### Picking from magnesium vacancies a crystal with the right defect formation energy

I looked for one of 11 magnesium vacancies with a defect formation energy of 1.619 eV within 0.300 eV, calculating the candidates one by one with r2SCAN in VASP. For each candidate, the outward shift of the neighbours is known from earlier work, and I've listed it below.

| candidate | crystal structure | defect | mean outward shift of neighbours (Å) |
|---|---|---|---|
| Mg2ZnHgO4 | P4/mmm | Mg vacancy, cell of 31 atoms | 0.209 |
| Mg3ZnO4 | Pm-3m | Mg vacancy, cell of 31 atoms | 0.116 |
| MgCu2 | cubic Laves | Mg vacancy, cell of 23 atoms | -0.012 |
| Mg6ZnCdO8 | P2/m | Mg vacancy (site 4 of 4), cell of 31 atoms | 0.110 |
| MgTe | P6_422 | Mg vacancy, cell of 23 atoms | 0.031 |
| MgHf | R-3m | Mg vacancy, cell of 31 atoms | -0.032 |
| Mg5ZnO6 | C2/m | Mg vacancy (site 3 of 3), cell of 23 atoms | 0.108 |
| Mg4HfTiO8 | P222_1 | Mg vacancy (site 2 of 3), cell of 27 atoms | 0.157 |
| LiMg14Zr | Amm2 | Mg vacancy (site 1 of 7), cell of 31 atoms | -0.023 |
| MgS | rock salt | Mg vacancy, cell of 53 atoms | 0.068 |
| MgSiO3 | R3c | Mg vacancy, cell of 39 atoms | 0.091 |

Within magnesium vacancies, earlier results point to a higher defect formation energy for those with a larger outward shift of the neighbours in most cases, so I used that as a guide. The first candidate was the Mg vacancy in MgSiO3, with a defect formation energy of 8.965 eV. Being above the target, this pointed towards a smaller outward shift of the neighbours, so I took the Mg vacancy in LiMg14Zr next, with an outward shift of the neighbours of -0.023 Å, and got 0.896 eV. Fitting a straight line to the last two results gives an outward shift of the neighbours of -0.013 Å or so for the target. Among the rest, the Mg vacancy in MgCu2 is closest at -0.012 Å, and its value came to 1.613 eV. So this is the crystal in question, and the search ended after three runs.